Search among crystals that contain carbon for a given elastic constant C11

Among 11 crystals that contain carbon, one is sought whose elastic constant C11 lies within 10 GPa of 432 GPa. The elastic constant C11 is obtained candidate by candidate from PBE calculations in VASP.

The following table gives, for each candidate, the formation energy as found in earlier calculations.

| candidate | structure | formation energy (eV/atom) |
|---|---|---|
| Ni3HgC | Pm-3m | 0.09 |
| HfTiC2 | P4/mmm | -0.89 |
| TiVC2 | P4/mmm | -0.68 |
| ZrVC2 | P4/mmm | -0.50 |
| HfWC2 | P4/mmm | -0.42 |
| MoSiC2 | P-4m2 | 0.39 |
| Si7C | P-43m | 0.17 |
| HfTa3C4 | Pm-3m | -0.75 |
| Fe4C | Pm-3m | 0.10 |
| La3InC | Pm-3m | -0.36 |
| Si4SnC5 | I-4m2 | 0.01 |

For crystals that contain carbon, earlier calculations indicate that the elastic constant C11 is mostly lower where the formation energy is higher. The selection of candidates follows this trend. The first candidate is HfWC2, with an elastic constant C11 of 536 GPa. The result exceeds the target. The next candidate is therefore Si4SnC5, whose formation energy is higher at 0.01 eV/atom, and it yields 434 GPa. With the target of 432 GPa met within the tolerance, the search ends here, after two runs, with this crystal.